### How I found the biaxial strain in the (0001) plane for a chosen density in V2Se3S (P3m1)

At what biaxial strain in the (0001) plane does V2Se3S (P3m1) reach a density of 5.613 g/cm³, within 0.020 g/cm³? I worked it out with PBE+D3(BJ) calculations in VASP. Keep in mind that I can only compute at -2, -1, 0, +1 and +2 %.

First I tried 0 %. That gives 5.545 g/cm³. So far the value is too low. We know that stretching a crystal usually lowers its density, so the next setting I tried was −2 %. It gave 5.705 g/cm³.

Fitting a straight line to the last two points puts the target near −0.9 %, so I ran the closest available setting, −1 %, and got 5.621 g/cm³. Since this is within the tolerance, I ended the search here.